In this protocol the thickness of a film with (11-20) faces is varied until the ionisation energy of MgZn2P2 (P-3m1), calculated with TASK in VASP, matches 5.137 eV within 0.020 eV. All calculations start from crystal structures that had been relaxed beforehand with HSE06. Only the settings 3.9, 5.9, 7.8 and 9.8 Å are admissible in the runs, which means that the search proceeds over these values alone.

The search opens with a run at 9.8 Å, which gives 4.656 eV.

With the first run placed at the outermost setting and its result below the target, every remaining candidate lies on one side. The next step is 5.9 Å, and it gives 4.978 eV.

The last step went in the right direction but not far enough, so we continue further to 3.9 Å, which gives 5.141 eV.

The target of 5.137 eV is thus met within the tolerance, which concludes the search.